The target is a band gap of 7.3 eV, within 0.2 eV, among 11 crystals of three elements. We evaluate the candidates singly with mBJ in VASP. We take the crystal structures as relaxed with PBE and do not relax them again. The known mean atomic mass of all candidates appears in the table below.

<table>
<tr><th>candidate</th><th>mean atomic mass (u)</th></tr>
<tr><td>ZnBeO2 (Cm)</td><td>26.60</td></tr>
<tr><td>Ga3InP4 (P-43m)</td><td>55.99</td></tr>
<tr><td>ZnBeO2 (P3m1)</td><td>26.60</td></tr>
<tr><td>GaIn3P4 (Pm)</td><td>67.26</td></tr>
<tr><td>CsNaF2 (R-3m)</td><td>48.47</td></tr>
<tr><td>GeSnO4 (P2_1/c)</td><td>42.56</td></tr>
<tr><td>ZrHfSe4 (P2_1/m)</td><td>97.60</td></tr>
<tr><td>ScAlN2 (Cm)</td><td>24.99</td></tr>
<tr><td>LiPF6 (R-3)</td><td>18.99</td></tr>
<tr><td>HfSnO4 (Cmmm)</td><td>60.20</td></tr>
<tr><td>Al3As2P (Imm2)</td><td>43.63</td></tr>
</table>

Earlier results for crystals of three elements show that those with a higher mean atomic mass mostly have a smaller band gap. This guides the choice of candidates.

1. For LiPF6, the first candidate, we obtain a band gap of 11.1 eV.
2. Too high. The next candidate, CsNaF2, has a higher mean atomic mass (48.47 u) and yields 7.3 eV.

That matches the target of 7.3 eV, and the search stops after two runs.